Our question concerns Si3SnC4 (P-43m): which strain along [111] under uniaxial stress yields a minimum direct gap of 1.85 eV within 0.01 eV? We proceed by running GFN1-xTB calculations in tblite. Since calculations could be done at -3.6, -2.4, -1.2 and 0 % only, the question must be answered among these values.

A first calculation at 0 % yields 2.10 eV.

The first run used a setting at the end of the available range, and its result was too high. Only settings on one side therefore remain, and the next to try is -1.2 %, which gives 2.04 eV.

Moving in the same direction again, to -2.4 %, gives 1.95 eV.

A straight line through the last two runs reaches the target at about -3.7 %. The nearest available setting is -3.6 %, which gives 1.85 eV.

The result is therefore acceptable and no further runs are needed.

For reference, the table below gathers all the runs, in the order in which they were made.

```
strain (%)  minimum direct gap (eV)
0                              2.10
-1.2                           2.04
-2.4                           1.95
-3.6                           1.85
```